# Tuning the density of SnSb (P6/mmm) by pressure

Using VASP 6.6.1 with r2SCAN, I determine at which pressure the density of SnSb (P6/mmm) is 7.750 g/cm³, to within 0.030 g/cm³. The protocol allows runs at 0, 1.5, 3 and 6 GPa and at no other settings.

I begin with a run at 0 GPa and obtain 7.093 g/cm³. The last run left the value too low. Given that pressure raises the density, the next setting should be 1.5 GPa. With it I get 7.282 g/cm³.

A straight line through the last two runs reaches the target at about 5.2 GPa. The nearest available setting is 6 GPa, which gives 7.752 g/cm³. That meets the target of 7.750 g/cm³ within the tolerance, and the search ends after three runs.